Setting the biaxial strain in the (0001) plane to reach a wanted volume per atom for Ti4NiPt3Ge4 (R3m)

The task: find the biaxial strain in the (0001) plane at which Ti4NiPt3Ge4 (R3m) has a volume per atom of 16.353 Å³, give or take 0.050 Å³. Each trial is a PBEsol calculation run in VASP. For this exercise, a calculation can be done at -1.5, 0, +1.5 and +3 %, but not in between or beyond these values.

At 0 %, the first calculation gives 16.639 Å³. With the result too high, we use a piece of physics: stretching a crystal usually gives it more volume. That puts the next setting at -1.5 %, and the calculation gives 16.338 Å³.

This is within the tolerance, so the search ends here. For the record, interpolation between the runs puts exactly 16.353 Å³ at roughly -1.43 %.